Goal: find among 9 sheets that contain bismuth a crystal whose ionisation energy is 5.341 eV, within 0.040 eV. Each candidate was calculated separately with PBEsol in the unnamed code.

The table below lists the mean nearest-neighbour distance of each candidate, taken from earlier calculations.

```
candidate     mean nearest-neighbour distance (Å)
Bi5SbTe2Se7                                  2.88
GaBiS3                                       2.45
Bi3SbTe6                                     3.04
Bi4Sb2Te7S2                                  2.91
Sn3BiSb5Te12                                 3.04
Pb3Bi5SbTe12                                 3.09
Pb3BiSb5Te12                                 3.06
BiSbTeS2                                     2.79
Ge3BiSb5Te12                                 2.96
```

Earlier results for sheets that contain bismuth showed that those with a larger mean nearest-neighbour distance mostly have a lower ionisation energy. This guided the choice of candidates.

First calculated was BiSbTeS2, with an ionisation energy of 6.009 eV.

Since the result was too high, we chose Pb3Bi5SbTe12, with a larger mean nearest-neighbour distance (3.09 Å). Its result was 5.334 eV.

So this was the crystal in question, found after two runs.